A search for a wanted band gap among crystals that contain indium

The question is which of 13 crystals that contain indium has a band gap of 0.775 eV, within 0.060 eV. The band gap is calculated for one candidate at a time, with r2SCAN in GPAW 26.7.0. The geometries come from an earlier relaxation with PBE+D3(BJ), a separate method.

We know the mean atomic mass of each candidate in advance. The table shows these values.

```
candidate      structure  mean atomic mass (u)
InSe         zinc blende                    97
GaInS2            P6_3mc                    62
LiInBr4             Cmmm                    74
Ga3InTe2Se2         P3m1                    92
LiInNCl              R3m                    43
InS             P6_3/mmc                    73
InTe            P6_3/mmc                   121
GaInSe2               Cm                    86
Zn3In2Te6           P3m1                   108
InTe                C2/m                   121
InAuSe2             P3m1                   117
In2Se3              Imm2                    93
Zn3In2S6            P3m1                    56
```

Earlier results for crystals that contain indium help here. In them, mean atomic mass and band gap mostly move in opposite directions. The choice of candidate follows from this.

1. The first crystal tried is InSe. The result is 0.000 eV.
2. The value lies below the target. So the next candidate should have a lower mean atomic mass. We take GaInS2, whose mean atomic mass is 62 u. The result is 1.406 eV.
3. By a straight line through the last two results, the target lies near a mean atomic mass of 78 u. We take LiInBr4, whose mean atomic mass of 74 u is closest among those left. It gives 2.012 eV.
4. Against the rule of thumb, LiInBr4 moved the value away from the target. The mean atomic mass is therefore not the only thing that matters. The search proceeds. Since the result is too high, the next candidate has a higher mean atomic mass. It is In2Se3, whose mean atomic mass is 93 u. The calculation gives 0.567 eV.
5. Drawing a straight line through the two latest results gives a mean atomic mass of about 90 u. The nearest candidate left is Ga3InTe2Se2, with a mean atomic mass of 92 u. Its result is 0.279 eV.
6. The value for Ga3InTe2Se2 went away from the target. This contradicts the rule of thumb. The mean atomic mass is only part of the picture. The search goes on from here. Since the result is too low, the next candidate has a lower mean atomic mass. It is GaInSe2, whose mean atomic mass is 86 u. The calculation gives 0.810 eV.

This crystal meets the target within the tolerance. No further candidates are needed.